Calculations with rev-vdW-DF2 in CP2K 2026.2 are used to find which of 8 crystals of space group P-6 reaches a density of 9.7 g/cm³, within 0.4 g/cm³. We go through the candidates one by one.

The mean atomic mass of every candidate is known beforehand and is shown below.

```
candidate  mean atomic mass (u)
TiTaN2                       64
Si3Ge3N8                     30
TaWN2                        98
TaVN2                        65
Pt6Si2Ge                    144
TaNbN2                       75
TaRuN2                       78
Ge3Sn3N8                     49
```

For crystals of space group P-6, earlier results suggest a pattern. Where the mean atomic mass is higher, the density is mostly higher as well. We let this guide the search.

We begin with TaRuN2. Its density comes out as 11.6 g/cm³. We are above the target, so the next crystal should have a lower mean atomic mass. TiTaN2 fits, with 64 u, and gives 9.8 g/cm³. This crystal meets the target of 9.7 g/cm³. The search took two runs.